The question is which biaxial strain in the (0001) plane gives GaBPN (P-6m2) an in-plane stress of -5.83 GPa, to within 0.60 GPa. I answered it with PET-OMat-S+D3(BJ) calculations in UPET. Runs are only available at -1, -0.5, +0.5 and +1 %.

The first run, at +0.5 %, gives 2.72 GPa.

More stretching needs more tensile stress. With the current value too high, that points to -1 %, and the run there gives -5.89 GPa.

That is within the tolerance, so the search stops here.